Setting the strain along [0001] under uniaxial stress to reach a target minimum direct gap in Si3Ge (P3m1)

This section finds the strain along [0001] under uniaxial stress that gives Si3Ge (P3m1) a minimum direct gap of 0.72 eV, within 0.01 eV. All runs used PBEsol as implemented in VASP 6.6.1. Only -1.6, -0.8, 0, +0.8 and +1.6 % are available as settings for the runs.

At 0 %, the result is 0.61 eV. Since the result is too low, we tried -1.6 % to see the trend. It gives 0.48 eV. From a straight line through the last two results, the target lies at about +1.35 %. At +1.6 %, the closest setting, the value is 0.72 eV. This is within the tolerance, and the search ends.